**Identifying a crystal with a given ionisation energy among films that contain rubidium**

For 10 films that contain rubidium, the ionisation energy is computed candidate by candidate with PBE in CP2K until one reaches 3.187 eV within 0.200 eV. Input structures were relaxed with PBEsol in a separate step.

The band gap of the candidates, known from previous calculations, is listed below.

| candidate | crystal structure | film | band gap (eV) |
|---|---|---|---|
| Rb2CdCl4(100) | I4/mmm | 7.8 Å | 3.2 |
| RbK5Cl6(010) | C2/m | 6.7 Å | 4.1 |
| CsRbTiF6(11-20) | P3m1 | 6.0 Å | 5.0 |
| Rb2K3Cl5(010) | C2/m | 10.7 Å | 4.3 |
| Rb4HCl3(110) | P4/mmm | 16.2 Å | 3.1 |
| Cs3RbI2Br2(10-10) | R-3m | 4.5 Å | 0.5 |
| CsRbPt3S4(110) | Fmm2 | 5.5 Å | 0.3 |
| Rb2NiF6(110) | Fm-3m | 5.9 Å | 1.9 |
| RbAuO2(100) | Cmcm | 4.7 Å | 1.6 |
| CsRbCl2(10-10) | P-3m1 | 12.0 Å | 4.5 |

Candidates are ordered using a trend found earlier for films that contain rubidium, in which a larger band gap mostly goes with a higher ionisation energy. The search starts with Rb4HCl3(110): 3.931 eV. The next candidate, Rb2NiF6(110), has a smaller band gap of 1.9 eV, chosen because the last result was too high. Its result is 7.752 eV. The result for Rb2NiF6(110) moved away from the target, contrary to the rule of thumb, indicating that band gap is not the only factor. The next candidate, CsRbPt3S4(110), has a smaller band gap of 0.3 eV, chosen because the last result was too high. Its result is 3.340 eV. This crystal meets the criterion. The search ends after three runs.